This search concerns WMo2O9 (P-3m1). We want the pressure at which its mean nearest-neighbour distance is 1.8776 Å, within 0.0010 Å. All runs use PBEsol in the unnamed plane-wave code. Only the settings 0, 2.5, 5 and 7.5 GPa can be used for the runs.

The first run is at 0 GPa. It gives 1.8946 Å.

So far the result is too high. We use a known fact here: pressure usually brings the atoms closer together. This points to 5 GPa, which gives 1.8814 Å.

We draw a straight line through the last two results. It meets the target at about 6.4 GPa. We run at 7.5 GPa, the closest setting we have, and get 1.8752 Å.

The target 1.8776 Å lies between the results for 5 GPa and 7.5 GPa. These two settings are neighbours. Neither result is within the tolerance. The closest is 7.5 GPa, with 1.8752 Å. A straight line between the two results reaches the target at about 6.5 GPa.